Task: among 12 crystals that contain titanium, find one with a bulk modulus of 159.30 GPa ± 7.00 GPa. Each candidate is calculated separately with PET-MAD-S 1.6 in UPET.

The candidates and their formation energies, as obtained in earlier calculations:

```
candidate,formation energy (eV/atom)
TiSi (Cmmm),-0.5402
TiV2Si6 (C222),-0.4709
Ti3Ta3Al2C4 (P-3m1),-0.8286
MgTiCu2Te4 (I-4),-0.5219
ScTi5 (P-62m),0.0385
Hf2TiC2N (I4mm),-1.4140
TiCu4Ru (F-43m),-0.0848
TiWCN (Cm),-0.7680
TiW2CN2 (P-6m2),-0.8594
TiNbN2 (Pmm2),-1.5874
TiPt3Si4 (Pm),-0.6149
HfTi4N5 (Immm),-1.9657
```

In earlier results for crystals that contain titanium, formation energies and bulk moduli mostly move in opposite directions: a higher formation energy, a lower bulk modulus. The selection follows this trend.

Starting with HfTi4N5, the bulk modulus comes out at 242.17 GPa. The result is above the target. We move to a higher formation energy and take TiNbN2 (−1.5874 eV/atom), which gives 257.53 GPa. With TiNbN2 the result moved the wrong way, which shows that the formation energy does not account for everything. Since that is too high, TiWCN, with a higher formation energy of −0.7680 eV/atom, is next. Result: 258.39 GPa. TiWCN breaks the rule of thumb: its result lies further from the target, so more than the formation energy plays a part. Since that is too high, ScTi5, with a higher formation energy of 0.0385 eV/atom, is next. Result: 91.45 GPa. A straight line through the last two results puts the target at a formation energy of about −0.2893 eV/atom. Nearest among the rest is TiV2Si6 (−0.4709 eV/atom), which gives 160.65 GPa. This is the crystal that was looked for. Total: five runs.